Using r2SCAN in VASP 6.6.1, we search for the pressure that brings the mean nearest-neighbour distance of TaN (rock salt) to 2.1921 Å, accepting any result within 0.0007 Å. The available settings are 0, 2.5, 5 and 7.5 GPa, and any answer must come from this list.

The search begins at 0 GPa, with a result of 2.2022 Å.

Our current value was too high. Physics helps here: pressure usually brings the atoms closer together. That fixes the side of the next setting, 5 GPa, and the run there gave 2.1921 Å. That meets the target of 2.1921 Å within the tolerance, which ends the search after two runs.